**A search over the biaxial strain in the (001) plane for the density of GeO2 (rutile)**

Using PBEsol as run in ABINIT, calculations are performed for GeO2 (rutile) at several values of the biaxial strain in the (001) plane until its density lies within 0.01 g/cm³ of 6.16 g/cm³. It should be kept in mind that the runs are restricted to the settings -0.5, 0, +0.5 and +1 %.

The search begins at 0 %, where the result is 6.11 g/cm³.
So far the value is too low. Since stretching a crystal usually lowers its density, the next setting should lie on the side that corrects this, and -0.5 % was chosen. It gave 6.16 g/cm³.
This is within the tolerance, and the search ends here after two runs.